## Pressure required for a target lattice parameter a in Si (Ia-3)

This record addresses the following question: at which pressure does the lattice parameter a of Si (Ia-3) reach 6.5843 Å, within 0.0060 Å? The answer is determined by calculations with PBE in ABINIT 10.8.3. The search is restricted to the computed settings, namely 0, 1.5, 3 and 4.5 GPa.

A first calculation at 0 GPa gives 6.6623 Å. As pressure usually shortens the lattice parameters, and the value obtained so far was too high, the search continued with 3 GPa. The result was 6.5823 Å. The result is close enough to 6.5843 Å, so no further runs are needed. The search took two runs. By interpolation between runs, the setting for exactly 6.5843 Å is about 2.93 GPa.